Search for the share of F replaced by Br that yields a specified bulk modulus in NaF (rock salt)

The aim is to identify the share of F replaced by Br for which the bulk modulus of NaF (rock salt) equals 20.94 GPa to within 0.90 GPa. This is addressed by calculations with GPAW at the PBE level. Runs are possible at 0, 25, 50, 75 and 100 % only, and no other settings were considered.

The first calculation, at 25 %, gives 30.84 GPa. This value is too high. Since a single run does not show in which direction the setting must be changed, a second calculation is performed at 0 %, which gives 45.61 GPa.

Assuming a linear dependence between the last two points, the target would be reached at about 42 %. At 50 %, the nearest setting available, 24.91 GPa is obtained. The previous step went in the right direction but not far enough. The next calculation is therefore performed further on, at 75 %, and gives 21.54 GPa. This result meets the target within the tolerance. The search was accordingly concluded, four runs having been made in all.